## Finding the biaxial strain in the (001) plane that gives GaSb (zinc blende) a chosen isotopically pure lattice thermal conductivity at 300 K

The target is an isotopically pure lattice thermal conductivity at 300 K of 39.5 W/(m K) for GaSb (zinc blende), within 0.1 W/(m K). The setting to vary is the biaxial strain in the (001) plane. Each run uses r2SCAN in the unnamed plane-wave code. Only the following settings can be computed: -2, -1, 0, +1 and +2 %.

We start at +2 %. The result is 34.4 W/(m K). An extreme setting was tried first. The value there is too low. Only one direction is left open. Setting 0 % is run next. It yields 38.4 W/(m K). Draw a straight line through the last two points. It meets the target near -0.6 %. At -1 %, the closest setting, we get 39.2 W/(m K). The step helped, but not enough. We continue to -2 %. This gives 39.5 W/(m K). The target of 39.5 W/(m K) is met within the tolerance. The search stops here.